## Which of the crystals of three elements has the wanted maximum zone-centre phonon frequency without LO shift

Question: which of 12 crystals of three elements has a maximum zone-centre phonon frequency without LO shift of 629.2 cm⁻¹, within 30.0 cm⁻¹? We calculate the maximum zone-centre phonon frequency without LO shift with PBEsol in GPAW, one candidate at a time.

Known bulk moduli of the candidates, from earlier calculations:

| candidate | structure | bulk modulus (GPa) |
|---|---|---|
| LuNiP | half-Heusler | 132 |
| BaCdF4 | R-3m | 79 |
| AlTlSb2 | P-4m2 | 45 |
| Al2PN | P3m1 | 117 |
| Si3GeC2 | P3m1 | 131 |
| LaLuF6 | P2/m | 77 |
| CsSnCl3 | cubic perovskite | 26 |
| YNbO4 | P2_1 | 150 |
| Ag2SnTe3 | Cmc2_1 | 45 |
| TaSbO5 | Pmc2_1 | 163 |
| Ca3ZnO4 | Pm-3m | 125 |
| TaNbC2 | P4/mmm | 333 |

In earlier results for crystals of three elements, bulk modulus and maximum zone-centre phonon frequency without LO shift mostly rise together: a higher bulk modulus, a higher maximum zone-centre phonon frequency without LO shift. That tells us where to look.

Starting with TaSbO5, we get a maximum zone-centre phonon frequency without LO shift of 970.7 cm⁻¹. Too high. So next a crystal with a lower bulk modulus: BaCdF4, whose bulk modulus is 79 GPa. It gives 337.2 cm⁻¹. A linear estimate puts the required bulk modulus at about 118 GPa. Among the remaining crystals Al2PN, at 117 GPa, is nearest. Its result is 644.1 cm⁻¹. Al2PN gives 644.1 cm⁻¹, which meets the target of 629.2 cm⁻¹. That took three runs.